The aim is a crystal with a formation energy of 1.05 eV/atom, within 0.09 eV/atom, chosen from 15 crystals of three elements. Candidates are calculated one by one with PBE in Quantum ESPRESSO.

The table below lists the mean atomic mass of each candidate, which is already known.

<table>
<tr><th>candidate</th><th>structure</th><th>mean atomic mass (u)</th></tr>
<tr><td>Ga7AsP6</td><td>R3m</td><td>53</td></tr>
<tr><td>Mg2Zn3O5</td><td>R3m</td><td>32</td></tr>
<tr><td>TaSbS8</td><td>P422</td><td>56</td></tr>
<tr><td>Si3SnO8</td><td>Immm</td><td>28</td></tr>
<tr><td>NbMo3N4</td><td>P-6m2</td><td>55</td></tr>
<tr><td>MnSeO4</td><td>Cmcm</td><td>33</td></tr>
<tr><td>CoCuSb4</td><td>Fdd2</td><td>102</td></tr>
<tr><td>La10Si3Ge3</td><td>P-62m</td><td>106</td></tr>
<tr><td>Au2Ge2S5</td><td>P-3m1</td><td>78</td></tr>
<tr><td>Al3InN4</td><td>P-6m2</td><td>31</td></tr>
<tr><td>Ge2Pb5C3</td><td>R3m</td><td>122</td></tr>
<tr><td>MgSnAs2</td><td>R3m</td><td>73</td></tr>
<tr><td>CuInS2</td><td>I-42d</td><td>61</td></tr>
<tr><td>ZrTa2N3</td><td>I4/mmm</td><td>83</td></tr>
<tr><td>ScNbO4</td><td>I4_1/a</td><td>34</td></tr>
</table>

Earlier results for crystals of three elements show that those with a higher mean atomic mass mostly have a higher formation energy. I use this to guide my choice.

To begin, I calculate Ga7AsP6 and obtain a formation energy of -0.41 eV/atom.

The result is too low. The next candidate should have a higher mean atomic mass, so I take CoCuSb4, with 102 u, and obtain -0.03 eV/atom.

Too low, then. I move to Ge2Pb5C3, whose mean atomic mass is higher at 122 u, and get 1.06 eV/atom.

The result lies within the tolerance of the target, which makes this the crystal I wanted.